Here we have 12 crystals that contain selenium, and we look for one with a band gap of 0.31 eV, within 0.07 eV. The band gap is calculated for one candidate at a time with r2SCAN in GPAW. For every candidate, the mean atomic mass is known in advance:

| candidate | structure | mean atomic mass (u) |
|---|---|---|
| P2Se5 | Fdd2 | 65.3 |
| OsSe4 | C2/m | 101.2 |
| CaMg2CdSe4 | Cm | 64.6 |
| Sb2Se3 | P2_1/m | 96.1 |
| In2Cu2SeS3 | C2 | 66.5 |
| Ca3MgSe4 | Pm-3m | 57.6 |
| MgCd2Se2S | P3m1 | 73.2 |
| Hg3Pb3Se4S2 | P4mm | 133.6 |
| ZnIn2Se4 | Aem2 | 87.3 |
| SrGeTeSe6 | P312 | 84.6 |
| TiSeS | Cc | 53.0 |
| Ga3AuAs2Se2 | P-4m2 | 89.2 |

For crystals that contain selenium, a higher mean atomic mass mostly goes with a smaller band gap, as earlier results show. That helps us decide which candidate to try. First we calculate OsSe4 and get a band gap of 0.00 eV. Too low. So we look for a lower mean atomic mass and choose Sb2Se3, at 96.1 u. Its result is 0.30 eV. So this is the crystal we were looking for, and the search stops here after two runs.